This search looks among 9 crystals that contain platinum for one with a maximum zone-centre phonon frequency without LO shift of 256 cm⁻¹, within 5 cm⁻¹. Candidates are calculated one by one with PET-OMat-S in UPET.

Earlier calculations report the mean nearest-neighbour distance for all candidates. The values are collected in the following table.

```
candidate            mean nearest-neighbour distance (Å)
CoNiCuPt (Pmmm)                                   2.5928
Co3Ni2Pt (I4_1/amd)                               2.4997
Al2GaCo2Pt (Cmmm)                                 2.5076
CoPtRuSi6 (P3m1)                                  2.3654
Mn3Ni8Pt (P4/mmm)                                 2.5181
V3Pt2Re3 (P-6m2)                                  2.6673
Fe2CoNi3Pt2 (Pmm2)                                2.5176
FeCoNiPt (Pmmm)                                   2.5711
PtIr3Ru2Si3 (Amm2)                                2.3885
```

Among crystals that contain platinum, a larger mean nearest-neighbour distance mostly goes with a lower maximum zone-centre phonon frequency without LO shift. This follows from earlier results and guides the search.

The first candidate is V3Pt2Re3. Its maximum zone-centre phonon frequency without LO shift comes out at 244 cm⁻¹. Since the value is too low, we move to a smaller mean nearest-neighbour distance. The candidate is CoNiCuPt (2.5928 Å), which gives 235 cm⁻¹. Against the rule of thumb, CoNiCuPt gives a value further from the target. The mean nearest-neighbour distance does not tell the whole story. We continue. Since the value is too low, we move to a smaller mean nearest-neighbour distance. The candidate is FeCoNiPt (2.5711 Å), which gives 239 cm⁻¹. A straight line through the last two points suggests a mean nearest-neighbour distance of about 2.4789 Å. The candidate left that comes nearest is Co3Ni2Pt, with 2.4997 Å. It gives 259 cm⁻¹. This matches the target of 256 cm⁻¹. The search stops with this crystal.